This search looked for a crystal among 13 crystals of space group C2/m with a formation energy of -0.6209 eV/atom, within 0.0400 eV/atom. The formation energy was computed one candidate at a time, with PBE in GPAW 26.7.0. Before the search, the mean nearest-neighbour distance of each candidate was collected from earlier calculations:

| candidate | mean nearest-neighbour distance (Å) |
|---|---|
| MgCdSe2O8 | 1.75 |
| HfTa2W4N7 | 2.15 |
| InCuTe2 | 2.85 |
| ScBP2 | 2.08 |
| Ti2VWO8 | 1.96 |
| As2Te3 | 2.74 |
| Cr2FeSe2S2 | 2.44 |
| W2Mo | 2.75 |
| MnCrB8 | 1.79 |
| Tl2BiSbTe4 | 3.20 |
| FeWB8 | 1.81 |
| MnNi2Pt | 2.59 |
| CdSbS2Br | 2.61 |

The choice was guided by earlier results for crystals of space group C2/m, in which a larger mean nearest-neighbour distance was mostly found together with a higher formation energy.

I started with CdSbS2Br, which gave -0.5512 eV/atom.

Since the result was above the target, I moved to a smaller mean nearest-neighbour distance and took MnNi2Pt (2.59 Å). This gave -0.0958 eV/atom.

Against the rule of thumb, MnNi2Pt took the result further from the target. The mean nearest-neighbour distance was clearly not the only thing that counted, and the search went on. To bring the value down, a candidate with a smaller mean nearest-neighbour distance was needed. The choice was HfTa2W4N7, at 2.15 Å, and its result was -0.4944 eV/atom.

A straight line through the last two results put the target at a mean nearest-neighbour distance of about 2.01 Å. Of the remaining candidates, Ti2VWO8 came closest, with 1.96 Å, and it gave -2.5527 eV/atom.

A linear estimate from the last two results placed the target at a mean nearest-neighbour distance of about 2.14 Å. The nearest candidate left was ScBP2 (2.08 Å), which gave -0.6012 eV/atom.

Since this was close enough to -0.6209 eV/atom, this crystal was the one looked for and the search ended after five runs.